## A search over the shear strain between [001] and [110] for the band gap of Li3Sb (Fm-3m)

At which shear strain between [001] and [110] does the band gap of Li3Sb (Fm-3m) come to 1.214 eV, within 0.008 eV? This is determined here with G0W0@LDA calculations carried out in ABINIT 10.8.3. The crystal structures were not relaxed with the method used for the properties but, in a preceding step, with r2SCAN. The calculations are possible at the settings 0, +1.8, +3.6 and +5.4 % and at no others.

The initial run is made at +5.4 % and gives 1.151 eV. The search began at one of the two extreme settings, and the value obtained there was too low. This leaves only the settings on a single side as options, and +3.6 % was run next. It gave 1.213 eV. The value now agrees with the target of 1.214 eV within the tolerance, and the search is complete after two runs.